### A target lattice parameter a among crystals with the rock-salt structure

The task: find one of 10 crystals with the rock-salt structure whose lattice parameter a is 4.71 Å, within 0.07 Å. We calculate candidates one by one with vdW-DF2 in VASP.

Each candidate comes with a known mean atomic mass, listed below.

| candidate | mean atomic mass (u) |
|---|---|
| PbSe | 143.09 |
| NaI | 74.95 |
| ScS | 38.51 |
| BaS | 84.70 |
| PbS | 119.63 |
| BaO | 76.66 |
| CdO | 64.20 |
| NiO | 37.35 |
| LaBi | 173.94 |
| YSb | 105.33 |

Earlier results for crystals with the rock-salt structure show that those with a higher mean atomic mass mostly have a larger lattice parameter a. We use this to guide the choice.

1. Candidate one is BaS. The calculation gives 6.56 Å.
2. Too high. NiO has a lower mean atomic mass, 37.35 u. Its result is 4.32 Å.
3. The linear estimate gives a mean atomic mass of about 45.59 u. Of the crystals left, ScS lies nearest, at 38.51 u. We get 5.34 Å.

We stop the search after three runs. The results and the rule behind the search say that the wanted crystal should have a mean atomic mass between 37.35 u and 38.51 u. None of the untried candidates lies there. Among the crystals tried, NiO comes closest, at 4.32 Å.